Our question concerns Cs2PbO3 (Cmcm): which share of Cs replaced by K yields a density of 6.2 g/cm³ within 0.1 g/cm³? We proceed by running PBEsol calculations in Quantum ESPRESSO. Calculations are available only at 0, 25, 50, 75 and 100 %, so the answer has to be one of these settings.

Starting at 100 %, we find 5.0 g/cm³. The first run used a setting at the end of the available range, and its result was too low. Only settings on one side therefore remain, and the next to try is 50 %, which gives 5.8 g/cm³.

The linear estimate from the last two runs is about 25 %. The nearest setting we can use is 25 %, giving 6.2 g/cm³. Since this is within the tolerance of the target value, the search is complete after three runs.

The runs described above are listed below in the order in which they were carried out.

```
share replaced (%)  density (g/cm³)
100                             5.0
50                              5.8
25                              6.2
```